Question: which strain along [0001] under uniaxial stress gives Mg2ZnO3 (P-3m1) a band gap of 3.90 eV, to within 0.01 eV? Runs with the unnamed code at the r2SCAN+D4 level settle it. The calculations are limited to -1.6, -0.8, 0, +0.8 and +1.6 %.

First result: 3.95 eV, at 0 %. This exceeds the target, but a single run cannot show the direction. At +1.6 %, the second run yields 3.84 eV. From a straight line through the last two runs, the estimate is +0.73 %. The run at +0.8 %, nearest to it, gives 3.90 eV. The target, 3.90 eV, is met within tolerance, and the search ends.